Which of 14 crystals that contain cadmium has an elastic constant C11 of 84.3 GPa, within 7.0 GPa? The elastic constant C11 is calculated for one candidate at a time with SevenNet-0 in SevenNet. The table below lists the volume per atom of the candidates, as obtained in earlier calculations.

| candidate | structure | volume per atom (Å³) |
|---|---|---|
| Mg2Cd3SeS4 | R3m | 25.72 |
| CdPbSe2 | R-3m | 26.71 |
| Li2Cd2PN | R3m | 16.12 |
| MgCdSn2O6 | R3 | 12.52 |
| CdPbTeSe | R3m | 29.08 |
| Ti2MnCdO6 | R3 | 11.73 |
| Zn3Cd3Se2S4 | P3m1 | 24.33 |
| Cd3Br4F2 | I4/mmm | 31.41 |
| Cd2SnSe3 | P-3m1 | 25.10 |
| Mn6GaCdC2 | P4/mmm | 11.85 |
| Mg2CdCu | Heusler | 18.30 |
| In4CdSb4S | R3m | 34.59 |
| Al2Cd3O6 | R3m | 12.97 |
| Cd2Ge2N3Cl3 | R3 | 17.37 |

In crystals that contain cadmium, as earlier results show, those with a larger volume per atom mostly have a lower elastic constant C11. The search is directed accordingly.

1. We start with In4CdSb4S, which gives 52.6 GPa.
2. With the result below the target, we continue with Cd3Br4F2, whose volume per atom is smaller at 31.41 Å³. It gives 38.1 GPa.
3. Contrary to the rule of thumb, Cd3Br4F2 takes the result further from the target. The volume per atom evidently does not decide alone, and we continue. Since the result is too low, the next candidate should have a smaller volume per atom. We choose CdPbSe2, with 26.71 Å³, and obtain 75.0 GPa.
4. A linear estimate from the last two results places the target near a volume per atom of 25.53 Å³. The closest remaining candidate is Mg2Cd3SeS4 (25.72 Å³), which yields 71.2 GPa.
5. With Mg2Cd3SeS4, the value moves away from the target rather than toward it, showing that the volume per atom is not the only factor. The search goes on. Since the result is too low, the next candidate should have a smaller volume per atom. We choose Zn3Cd3Se2S4, with 24.33 Å³, and obtain 80.8 GPa.

No further crystals need to be examined, since this one meets the target within the tolerance.